This section searches 12 crystals that contain selenium for a Young's modulus of 30 GPa, with a tolerance of 2 GPa. We compute the Young's modulus of one candidate after another with SevenNet-0+D3(BJ) in SevenNet. The starting point is the formation energy of each candidate, which earlier calculations supply as follows.

```
candidate           formation energy (eV/atom)
ZrPtSe4 (P2/m)                          -0.807
Hg4TeSe3 (P3m1)                         -0.158
AlGa2Tl3TeSe5 (Cm)                      -0.382
Hf3TiSe8 (P1)                           -1.194
Bi4Se3S3 (C2/m)                         -0.443
Al2SeS (P-6m2)                          -0.783
AlAuSe2 (Pmn2_1)                        -0.478
HfTiSe4 (P2_1)                          -1.133
BiSbTeSe2 (C2/m)                        -0.289
GaInTeSe (P3m1)                         -0.377
HfSnSe2S2 (P2/m)                        -0.984
Al3Tl3TeSe5 (Cm)                        -0.435
```

The choice of the next candidate follows a trend seen in earlier results for crystals that contain selenium: a higher formation energy mostly comes with a lower Young's modulus.

The first candidate is Bi4Se3S3, and its Young's modulus comes out as 41 GPa. This result is too high, so we turn to a crystal with a higher formation energy: Hg4TeSe3, whose formation energy is -0.158 eV/atom. It gives 11 GPa. Drawing a straight line through the two latest results, we expect the target at a formation energy of roughly -0.339 eV/atom. GaInTeSe, with -0.377 eV/atom, lies nearest among the rest. It yields 22 GPa. We are below the target and move to Al3Tl3TeSe5, whose formation energy of -0.435 eV/atom is lower. This gives 31 GPa. Here the result agrees with the target of 30 GPa, which identifies this crystal as the one sought.